To find a crystal among 11 crystals that contain aluminium whose formation energy equals -0.37 eV/atom within 0.03 eV/atom, we calculated the formation energy candidate by candidate using PBE in VASP. Values of the volume per atom for all candidates are available from earlier calculations and are listed below.

```json
[
  {"candidate": "Cr4AlAuS8 (F-43m)", "volume per atom (Å³)": 18.3},
  {"candidate": "LuAlBi2O6 (R3)", "volume per atom (Å³)": 16.2},
  {"candidate": "AlBiAsP (Pmm2)", "volume per atom (Å³)": 28.1},
  {"candidate": "Gd2AlCo2As (P4mm)", "volume per atom (Å³)": 18.9},
  {"candidate": "Ti12AlIn3N4 (Im-3m)", "volume per atom (Å³)": 14.6},
  {"candidate": "AlGa3SbAs3 (Cm)", "volume per atom (Å³)": 25.3},
  {"candidate": "AlGaIn2P4 (R3m)", "volume per atom (Å³)": 23.6},
  {"candidate": "Al2GaIn2Sb5 (R3m)", "volume per atom (Å³)": 32.6},
  {"candidate": "CaMnAl3Pt6 (P6_3/mmc)", "volume per atom (Å³)": 16.4},
  {"candidate": "Al2Ga3In3P8 (C2)", "volume per atom (Å³)": 22.8},
  {"candidate": "Al2GaInN4 (P3m1)", "volume per atom (Å³)": 12.2}
]
```

Earlier results for crystals that contain aluminium show that those with a larger volume per atom mostly also have a higher formation energy, and this trend guided the choice among the candidates.

For the first candidate, Al2GaInN4, we obtain a formation energy of -0.71 eV/atom.

This is below the target, so we turned to a crystal with a larger volume per atom, namely LuAlBi2O6 (16.2 Å³), which gives -2.14 eV/atom.

Contrary to the rule of thumb, the result for LuAlBi2O6 moved away from the target, indicating that the volume per atom is not the sole factor, and the search continued with the remaining candidates. As the value lies below the target, the search continued with AlBiAsP, which has a larger volume per atom of 28.1 Å³ and gives -0.04 eV/atom.

Going by a linear estimate through the last two results, the target lies at a volume per atom near 26.2 Å³. Among the remaining crystals, AlGa3SbAs3 is closest with 25.3 Å³, and it gives -0.31 eV/atom.

A straight line through the last two results puts the target at a volume per atom of about 24.7 Å³. Of those left, AlGaIn2P4 comes nearest (23.6 Å³), and it gives -0.35 eV/atom.

This crystal is therefore the one sought, and the search ended after five runs.